At which thickness of a film with (110) faces does the minimum direct gap of InN (zinc blende) come to 0.79 eV, within 0.03 eV? I answered this with calculations using optB88-vdW in SIESTA 5.4.2. The crystal structures had been relaxed with PBEsol before these calculations. Only 3.5, 5.3, 7.1 and 8.8 Å can be used as settings.

The first run, at 8.8 Å, gives 0.55 eV.

The value from the first run, taken at an end of the range, was too low. The settings left to try all lie on the same side of it. Of these, 7.1 Å is next, with a result of 0.74 eV.

That moved the result toward the target without reaching it, so the next run was further along, at 3.5 Å. It yields 1.32 eV.

With the target between the values at 3.5 Å and 7.1 Å, I chose 5.3 Å, which lies between these settings, and obtained 0.81 eV.

That is close enough to the target of 0.79 eV, and no further runs were needed.